Finding a target lattice parameter a for Zn5CdSe3S3 (Cm) by varying the share of S replaced by Te

Using LDA in VASP 6.6.1, we calculate the lattice parameter a of Zn5CdSe3S3 (Cm) at several settings of the share of S replaced by Te, looking for the one that gives 20.1571 Å within 0.0600 Å. Runs are available at 0, 33.3, 66.7 and 100 % and at no other settings.

We start at 0 % and get 19.3421 Å.

The value from the first run, made at the end of the range, is too low. The remaining settings all lie on one side, so 66.7 % comes next. It yields 20.1485 Å. We are now close enough to the target of 20.1571 Å, and the search is complete after two runs.